The aim is to find the strain along [11-20] under uniaxial stress that brings the transverse strain of SiC (P3m1) to 0.83 % with a tolerance of 0.08 %. Calculations are carried out at the Vashishta level in LAMMPS. The settings considered here are limited to -3, -1.5, +1.5 and +3 %.

Starting at +3 %, we obtain −0.78 %. The result to date is too low. It is established that a crystal that is stretched in one direction usually shrinks across it, so the search continues with −1.5 %, for which a value of 0.39 % is obtained. A linear estimate based on the last two runs places the target near −3.2 %. The closest setting available is −3 %, which yields 0.80 %. This value meets the target within the tolerance, and no further calculations are required.